Adjustment of biaxial strain in the (001) plane to reach a set density for NiRu3 (Pmmm)

The aim was to find the biaxial strain in the (001) plane at which the density of NiRu3 (Pmmm) reached 12.018 g/cm³, within 0.020 g/cm³. This was determined by calculations with PBEsol in GPAW. Calculations could be carried out only at -1, 0, +1 and +2 %.

A first calculation at 0 % yielded 11.847 g/cm³.

It was known that stretching a crystal usually lowers its density. As the value was too low, -1 % was chosen next, and it gave 12.005 g/cm³.

With this value inside the tolerance, the search was complete after two runs.